# Which of the crystals of space group I4/mmm that contain oxygen has the wanted minimum direct gap

The aim was to find, among 11 crystals of space group I4/mmm that contain oxygen, one whose minimum direct gap is 2.12 eV to within 0.20 eV, calculating candidates one after another with HSE06 in VASP 6.6.1. The mean atomic mass, already known for every candidate, is listed below.

| candidate | mean atomic mass (u) |
|---|---|
| ZrPb2O4 | 81.37 |
| Ca2SiO4 | 24.61 |
| Ca4Bi2O | 84.90 |
| Ca2GeO4 | 30.97 |
| Ba2ZrO4 | 61.41 |
| Sr2SnO4 | 51.14 |
| Bi2SeO2 | 105.79 |
| Sr2TiO4 | 41.01 |
| SrO2 | 39.87 |
| Bi2TeO2 | 115.51 |
| Sr2PbO4 | 63.78 |

Since crystals of space group I4/mmm that contain oxygen with a higher mean atomic mass have mostly shown a smaller minimum direct gap in earlier results, the candidates are chosen with this in mind. The first candidate is Bi2TeO2, whose minimum direct gap comes out as 1.73 eV. The result is under the target, so the next choice was Bi2SeO2, with its lower mean atomic mass of 105.79 u. It gives 2.20 eV. That is close enough to the target, 2.12 eV, and the search ends with this crystal after two runs.